# Locating a desired band gap among crystals that contain caesium

To find a crystal with a band gap of 7.73 eV (tolerance 0.20 eV) among 12 crystals that contain caesium, we calculated candidates individually with PBE0 in Quantum ESPRESSO. The crystal structures used here had previously been relaxed with r2SCAN.

Already known for all candidates, the mean atomic mass is shown below.

```
candidate                  mean atomic mass (u)
Cs3YBr6 (Fm-3m)                              97
CsRb2ScF6 (I4/m)                             46
Cs3AgO (P6_3/mmc)                           105
CsNa2ScF6 (I4/m)                             34
CsF (rock salt)                              76
CsRbH2 (P4/mmm)                              55
CsNiF3 (cubic perovskite)                    50
CsKF2 (P4/mmm)                               53
CsRbCd2Br6 (Fm-3m)                           92
Cs2TiCl6 (Fm-3m)                             58
Cs6CuAgO2 (P-6m2)                           100
Cs3CuO (P6_3/mmc)                            96
```

For crystals that contain caesium, earlier results indicate that the band gap is mostly smaller where the mean atomic mass is higher. This served as a guide in the search.

1. For CsRbCd2Br6, the first candidate, the calculated band gap is 2.29 eV.
2. Being too low, the value calls for a lower mean atomic mass. For CsNa2ScF6, with 34 u, the result is 7.76 eV.

This crystal is therefore the one sought, and the search ended after two runs.